The task is to find, among 14 crystals that contain magnesium, a crystal with a formation energy of -0.5470 eV/atom, give or take 0.0500 eV/atom. Calculations with LDA, carried out in VASP, are made for one candidate after another. Each candidate's mean nearest-neighbour distance is available from earlier calculations, and the table that follows sets these values side by side.

| candidate | mean nearest-neighbour distance (Å) |
|---|---|
| BaMg2Bi2 (P-3m1) | 3.0418 |
| MgGa4CdO8 (F-43m) | 1.9901 |
| Mg5CdAs4 (P-42m) | 2.6353 |
| MgHgTe2 (R3m) | 2.7714 |
| MgCo2S4 (spinel) | 2.2541 |
| Mg3Te2Se (P3m1) | 2.6518 |
| MgSiN2 (R3m) | 1.7747 |
| Mg3ZnC4N8 (R-3m) | 1.4575 |
| CaMgSe2 (C2/m) | 2.6471 |
| Mg2Pb (antifluorite) | 2.9234 |
| Mg2Hg2Te2SeS (Pmm2) | 2.5856 |
| MgZnSeS (P3m1) | 2.3950 |
| MgCdPI (P3m1) | 2.5406 |
| Mg3FeTe4 (P-4m2) | 2.6697 |

Among crystals that contain magnesium, a larger mean nearest-neighbour distance has mostly gone together with a higher formation energy in earlier results, and the search uses this to decide which candidate to try.

1. The first candidate is Mg5CdAs4, and its formation energy comes out as -0.3766 eV/atom.
2. That result is too high, so a crystal with a smaller mean nearest-neighbour distance comes next: MgCdPI, whose mean nearest-neighbour distance is 2.5406 Å. It gives -0.5172 eV/atom.

This crystal is therefore the one the search was looking for.